### Finding the share of N replaced by P that gives Ta3Mo3N4 (P4mm) a target density of states near the Fermi level

We want to find the share of N replaced by P at which Ta3Mo3N4 (P4mm) has a density of states near the Fermi level of 0.337 states/eV per atom, to within 0.005 states/eV per atom, using PBEsol in VASP 6.6.1. Runs are only possible at the following settings: 0, 6.25, 12.5 and 25 %.

Starting from 12.5 %, the result is 0.386 states/eV per atom. Since the value is too high and one point alone gives no direction, we try 25 % next, which yields 0.436 states/eV per atom. From a straight line through the previous two points, the target should lie at roughly 0.2 %. Running at the nearest setting, 0 %, gives 0.334 states/eV per atom. This lies within the tolerance of the target, so the search ends here, after three runs.